The task is to identify which of 11 films that contain oxygen has an ionisation energy of 5.61 eV within 0.10 eV. Candidates are calculated one after another with PBE, using VASP 6.6.1.

The mean nearest-neighbour distance of each candidate, known from earlier calculations, is listed in the following table.

\begin{tabular}{lrrr}
\hline
candidate & crystal structure & film & mean nearest-neighbour distance (Å) \\
\hline
LuNbO4(001) & P2\_1 & 16.0 Å & 2.01 \\
Ba2TaBiO6(010) & C2/m & 12.2 Å & 2.14 \\
Ta2O5(010) & Pmmn & 19.7 Å & 1.93 \\
AlIn2Cu3O6(010) & C2/m & 14.4 Å & 1.91 \\
CoSbO4(100) & I-4m2 & 3.9 Å & 1.91 \\
HfTiO4(100) & I-4m2 & 7.8 Å & 1.91 \\
NaBiO2(001) & C2/c & 4.8 Å & 2.15 \\
MgAlGaO4(11-20) & R3m & 6.3 Å & 1.87 \\
SiO2(110) & rutile & 15.0 Å & 1.75 \\
HfO2(010) & P2\_1/c & 10.4 Å & 2.03 \\
PbCO3(001) & Pnma & 8.6 Å & 1.54 \\
\hline
\end{tabular}

Among films that contain oxygen, earlier results indicate that the ionisation energy is mostly lower where the mean nearest-neighbour distance is larger. This trend was used in selecting candidates.

A first calculation is performed for LuNbO4(001) and yields an ionisation energy of 3.83 eV. Since the value is too low, the search moves to a smaller mean nearest-neighbour distance. For MgAlGaO4(11-20), with 1.87 Å, 6.13 eV is obtained. This result is too high, so a crystal with a larger mean nearest-neighbour distance is taken next: Ta2O5(010), with a mean nearest-neighbour distance of 1.93 Å. It gives 5.59 eV. This crystal is thus the one sought, and no further candidates were calculated. In total, three runs were made.